Using PBE in GPAW, runs on TaVS5 (I4mm) are made at several values of pressure until the volume per atom comes to 31.71 Å³, within 0.06 Å³. Only the settings 0, 0.5, 1 and 2 GPa were available for the calculations.

The first run, at 1 GPa, gave 31.40 Å³.

It is known that pressure lowers the volume per atom. As the present value is too low, the search moved to 0.5 GPa, which gave 31.70 Å³.

The result agrees with the target of 31.71 Å³ within the tolerance, so no further runs are needed. The search took two runs.